At which share of In replaced by Y would the density of AlInO3 (R32) come to 5.262 g/cm³, within 0.060 g/cm³? We answered this with PBEsol runs in VASP. The available runs covered 0, 25, 50, 75 and 100 % and no other settings.

A first run at 0 % gave 5.952 g/cm³. Because the first run, at an extreme setting, already gave a value that was too high, the search could only move in one direction. 25 % came next and gave 5.660 g/cm³. Following a straight line through the previous two runs to about 59 %, we ran at the nearest setting, 50 %, and obtained 5.385 g/cm³.

The direction was right but the step too small, so we tried 100 %. This gave 4.811 g/cm³. The target lay between the results at 50 % and 100 %, so the next run was at 75 %, between them. It gave 5.090 g/cm³. No available setting reached the target of 5.262 g/cm³ within the tolerance. It lay between the results for the neighbouring settings 50 % and 75 %, of which 50 % was closer at 5.385 g/cm³. Drawing a straight line between the two gave about 60 %.